Task: find the strain along [001] under uniaxial stress at which FeCoNi (P2/m) has a transverse strain of -0.34 % (tolerance 0.04 %). Method: MACE-MPA-0, in MACE 0.3.16. Runs can be made only at -1.6, -0.8, +0.8 and +1.6 %.

First result, at +0.8 %, is -0.18 %. The value is too high. Given that a crystal that is stretched in one direction usually shrinks across it, the appropriate next setting is +1.6 %. The run with +1.6 % gives -0.36 %. The target is -0.34 %, and this result is within the tolerance. Total: two runs.